Among 10 crystals that contain tellurium, the task is to find one with a shortest interatomic distance of 2.835 Å, within 0.020 Å. Candidates were run with PBEsol in the unnamed code, one by one.

For each candidate the mean atomic mass is already known. It is listed here.

```
candidate,structure,mean atomic mass (u)
LaTeCl,P4/nmm,100.7
In2HgTe4,I-4,134.4
CoTe2,Pnnm,104.7
WTe2,Fm-3m,146.3
CdGa2Te4,I-4,108.9
CdTe,P3_121,120.0
Bi2Te3,tetradymite,160.2
SnTeO3,R3c,58.9
CdIn2Te4,I-4,121.8
MgTe,zinc blende,76.0
```

Within crystals that contain tellurium, the mean atomic mass and the shortest interatomic distance have mostly risen together in earlier results: a higher mean atomic mass, a larger shortest interatomic distance. That helps decide where to look. First in line is CoTe2. Its shortest interatomic distance is 2.537 Å. The value falls short, which points to a crystal with a higher mean atomic mass. Next is In2HgTe4 (134.4 u), giving 2.805 Å. A linear estimate from the last two results points to a mean atomic mass near 137.7 u. The closest remaining candidate is WTe2, at 146.3 u, which yields 2.846 Å. This crystal is the one we were looking for, so the search stops here.